### Which crystal fits? A target volume per atom among crystals that contain tungsten

Which of 8 crystals that contain tungsten has a volume per atom of 19.170 Å³, within 0.200 Å³? We calculate the volume per atom for one candidate at a time. Each run uses r2SCAN+D3(BJ) in GPAW 26.7.0. We already have the mean atomic mass of each candidate. The table shows these values.

| candidate | structure | mean atomic mass (u) |
|---|---|---|
| TaW2MoS8 | P3m1 | 75.1 |
| WMoTe2Se2 | Pmn2_1 | 115.5 |
| WSeS | R3m | 98.3 |
| W2TeSeS2 | P3m1 | 106.4 |
| WTeSe | P-3m1 | 130.1 |
| W3MoSeS7 | P3m1 | 79.2 |
| WMoS4 | P-6m2 | 68.0 |
| WSeS | P-6m2 | 98.3 |

Among crystals that contain tungsten, a higher mean atomic mass mostly goes with a larger volume per atom. This is known from earlier results. It guides the choice of candidates.

WMoTe2Se2 is calculated first. Its volume per atom is 23.197 Å³. The result is above the target. The next candidate should have a lower mean atomic mass. We take TaW2MoS8, whose mean atomic mass is 75.1 u. It gives 18.262 Å³. A straight line through the last two results puts the target at a mean atomic mass of about 82.5 u. Of the remaining candidates, W3MoSeS7 comes nearest, with 79.2 u. It gives 18.212 Å³. W3MoSeS7 did not behave as the rule of thumb predicts. Its result moved away from the target. The mean atomic mass is only a rough guide. We go on. We are below the target. Next is WSeS (R3m), with a higher mean atomic mass of 98.3 u. Its result is 19.180 Å³. The value agrees with 19.170 Å³ within the tolerance. So this crystal is the one we wanted.